At what biaxial strain in the (001) plane does the volume per atom of MnFe2 (Cmmm) reach 11.28 Å³, to within 0.01 Å³? We answer this with calculations using PBE in VASP 6.6.1. Only the settings 0, +0.5, +1 and +1.5 % are open to calculation, and no values in between can be tried.

Starting at 0 %, we find 11.21 Å³.

So far the value is too low. Physics gives a clear hint here: stretching a crystal usually gives it more volume. Following that hint, we move to +1 % and obtain 11.35 Å³.

By a straight-line estimate from the two latest runs, we need about +0.50 %. The closest setting is +0.5 %, which gives 11.28 Å³.

This result lies within the tolerance, which completes the search.